We searched 11 films with (100) faces that contain oxygen for an ionisation energy of 4.2 eV within 0.2 eV, running HSE06 in the unnamed plane-wave code on one candidate at a time.

The table below lists the mean nearest-neighbour distance of each candidate from earlier calculations.

| candidate | crystal structure | film | mean nearest-neighbour distance (Å) |
|---|---|---|---|
| HfO2(100) | P2_1/c | 15.1 Å | 2.0458 |
| SrO2(100) | Cmcm | 7.7 Å | 1.8012 |
| Ga2O3(100) | Pbcn | 7.4 Å | 1.8852 |
| Sr3SiO(100) | Pnma | 14.1 Å | 2.6390 |
| Zn2GaNO2(100) | Cmc2_1 | 4.8 Å | 1.9003 |
| Sr2ZnCu2S2O2(100) | I4/mmm | 7.9 Å | 2.2382 |
| Ba2ZrO4(100) | I4/mmm | 8.3 Å | 2.2161 |
| SiO2(100) | rutile | 8.4 Å | 1.7233 |
| Ca2SnO4(100) | Pbam | 8.6 Å | 2.1179 |
| Bi2SO2(100) | Pnnm | 7.6 Å | 2.2545 |
| ZnGeO3(100) | Pnma | 7.6 Å | 1.8557 |

In earlier results for films with (100) faces that contain oxygen, the ionisation energy was mostly lower when the mean nearest-neighbour distance was larger. The candidates were chosen with this in mind. For the first candidate, HfO2(100), the ionisation energy came out as 8.2 eV. Too high: the next choice was Sr3SiO(100), whose mean nearest-neighbour distance was larger at 2.6390 Å. The result was 1.9 eV. Since the result was too low, we chose Bi2SO2(100), with a smaller mean nearest-neighbour distance of 2.2545 Å. It gave 5.4 eV. The search ended without a match. Going by the results so far and the rule that guided the search, the wanted crystal should have had a mean nearest-neighbour distance between 2.2545 Å and 2.6390 Å, but none of the untried candidates fell in that range. The closest result was that of Bi2SO2(100), at 5.4 eV.